Searching crystals of space group P6_3/mmc for a wanted density

Here we have 12 crystals of space group P6_3/mmc, and we look for one with a density of 7.9 g/cm³, within 0.3 g/cm³. The density is calculated for one candidate at a time with PBE in VASP.

Before we start, the table shows the known mean atomic mass of every candidate.

\begin{tabular}{lr}
\hline
candidate & mean atomic mass (u) \\
\hline
WP2 & 82 \\
SrMg2 & 45 \\
TiRuSn & 89 \\
GdMnPb & 140 \\
AlW4C3 & 100 \\
Ta2Al3C4 & 55 \\
SrAgAs & 90 \\
BeAgAs & 64 \\
Cr2AlC & 36 \\
TaN & 97 \\
ScTaN2 & 63 \\
Ti3AlGe2 & 53 \\
\hline
\end{tabular}

For crystals of space group P6_3/mmc, a higher mean atomic mass mostly goes with a higher density, as earlier results show. That helps us decide which candidate to try.

We start with ScTaN2. Its density comes out as 9.7 g/cm³. That is too high, so next we try a crystal with a lower mean atomic mass: SrMg2, whose mean atomic mass is 45 u. It gives 2.4 g/cm³. A linear estimate based on the last two results points to a mean atomic mass of about 59 u. We pick Ta2Al3C4, whose mean atomic mass of 55 u is nearest among the remaining crystals, and get 8.0 g/cm³. That is the crystal we wanted. The search ends here.